Finding the biaxial strain in the (100) plane at which Sr2CoNiO6 (P4/mmm) reaches a target density

For Sr2CoNiO6 (P4/mmm), which biaxial strain in the (100) plane brings the density to 5.643 g/cm³, within 0.010 g/cm³? We calculate it with PBE, using SIESTA 5.4.2. Any run has to use one of -3.6, -2.4, -1.2 and 0 %. Settings in between are not available.

Starting from -2.4 %, we obtain 5.816 g/cm³.

The current value is too high, and stretching a crystal usually lowers its density. So the next run uses -1.2 %. The result is 5.732 g/cm³.

Drawing a line through the last two points puts the target near +0.1 %. We take 0 %, the closest option, and get 5.648 g/cm³.

That lands within the tolerance around the target 5.643 g/cm³, and we stop.

The table below lists every run described above, in the order they were made.

```
strain (%)  density (g/cm³)
-2.4                  5.816
-1.2                  5.732
0                     5.648
```